### Which of the crystals that contain cadmium has the wanted band gap

Which of 11 crystals that contain cadmium has a band gap of 3.08 eV, within 0.07 eV? The band gap is calculated with r2SCAN+D3(BJ) in GPAW, one candidate at a time. All crystal structures had first been relaxed with r2SCAN, and the calculations start from these.

Below, each candidate is listed with its mean atomic mass, which is known beforehand.

```
candidate,structure,mean atomic mass (u)
CsCdIBr2,P4/mmm,106.41
ZnCdHgSe3,P3m1,102.55
In2CdSnAs4,I-42m,95.06
CdHgS2,P4/mmm,94.28
Ga2CdS4,Ama2,54.30
Cd3P2,P-3m1,79.84
CdCu2SnTe4,I-42m,108.58
CdAg2HgAs2S6,P1,72.58
CdHClO,P6_3mc,41.22
CdH2,rutile,38.14
CdSiAs2,I-42d,72.58
```

The choice is guided by earlier results for crystals that contain cadmium, in which a higher mean atomic mass mostly comes with a smaller band gap.

Our first choice is CdHgS2, and its band gap is 0.00 eV.

Too low. A lower mean atomic mass should help, so the next candidate is CdHClO, with a mean atomic mass of 41.22 u. It gives 3.09 eV.

Its value matches the target of 3.08 eV within the tolerance, and the search stops after two runs.